Question: at which biaxial strain in the (001) plane does the density of BaAl4 (I4/mmm) reach 3.315 g/cm³, within 0.009 g/cm³? Calculations with r2SCAN in VASP 6.6.1 are used to answer it. The settings at which a run can be performed are 0, +1.5, +3 and +4.5 %, and no intermediate values are available.

At 0 %, the first calculation yields 3.441 g/cm³. So far the result is too high. It is known that stretching a crystal usually lowers its density. The next setting is therefore +3 %, and it yields 3.309 g/cm³. With this result inside the tolerance of the target, the search is complete. Interpolated between the calculated points, exactly 3.315 g/cm³ lies at about +2.86 %.